Calculations with PBE in GPAW 26.7.0 were made to find at which pressure the lattice parameter a of FeNi (CsCl type) would come to 2.8196 Å, with a tolerance of 0.0020 Å. Calculations could be performed at 0, 2.5, 5 and 7.5 GPa, and at these settings alone.

At 2.5 GPa, the first calculation yielded 2.8447 Å. The current result was too high. As pressure usually shortens the lattice parameters, the setting was moved to 7.5 GPa, where the value came out at 2.8207 Å. This result met the target of 2.8196 Å within the tolerance, which ended the search after two runs.